Which of 12 crystals of space group I-4 that contain selenium has a minimum optical phonon frequency of 30.40 cm⁻¹, within 3.00 cm⁻¹? We calculated the minimum optical phonon frequency with PBEsol in GPAW, one candidate at a time.

The known values of the mean atomic mass for the candidates are given in the following table.

| candidate | mean atomic mass (u) |
|---|---|
| Ga4SeC2S | 52 |
| In4SeC2S | 74 |
| AlGaCu2Se4 | 67 |
| CdCuAgSiSe4 | 78 |
| ZrSnSe4 | 88 |
| AlPSe4 | 62 |
| CaGa2Se4 | 71 |
| Al4SeC2S | 30 |
| GaCuHg2Se4 | 106 |
| Zn5Te4Se | 92 |
| MoSnSe4 | 88 |
| GaCu2BSe4 | 65 |

For crystals of space group I-4 that contain selenium, earlier results indicate that the minimum optical phonon frequency is mostly lower where the mean atomic mass is higher. The search made use of this relation. The calculation for In4SeC2S, taken first, gives 65.50 cm⁻¹. With the value above the target, the search moved to Zn5Te4Se, a crystal with a higher mean atomic mass (92 u), which gives 63.79 cm⁻¹. The value lies above the target. The next candidate, GaCuHg2Se4, has a higher mean atomic mass of 106 u and gives 29.96 cm⁻¹. With the tolerance met, this crystal is identified as the one sought.